At which pressure does the mean nearest-neighbour distance of Ga3B2Sb2P3 (R3m) reach 2.1842 Å, to within 0.0030 Å? Calculations with PET-OMAD-S in UPET answer the question. The available runs cover 0, 2, 4 and 8 GPa and nothing in between.

A first run at 0 GPa returns 2.2407 Å. So far the result is too high, and pressure usually brings the atoms closer together. That points the search toward 2 GPa, where the value becomes 2.2252 Å. A linear estimate from the last two results points to about 7.3 GPa. We run the nearest available setting, 8 GPa, and get 2.1857 Å. The value meets the target of 2.1842 Å within the tolerance. The search is complete after three runs.